Calculations with PBEsol in GPAW show at which strain along [010] under uniaxial stress the minimum optical phonon frequency of FePI (Pmn2_1) comes to 117.13 cm⁻¹, within 0.50 cm⁻¹. Only the settings -2, -1, 0, +1 and +2 % are available for runs.

First, a run at 0 %. It gives 114.24 cm⁻¹. This value is too low. With only one run, the direction is open. A second run at −2 % gives 119.55 cm⁻¹. The last two runs suggest, on a straight line, about −1.1 %. So the next run is at −1 %, the nearest setting. It gives 116.93 cm⁻¹. This matches the target within the tolerance, so the search ends after three runs.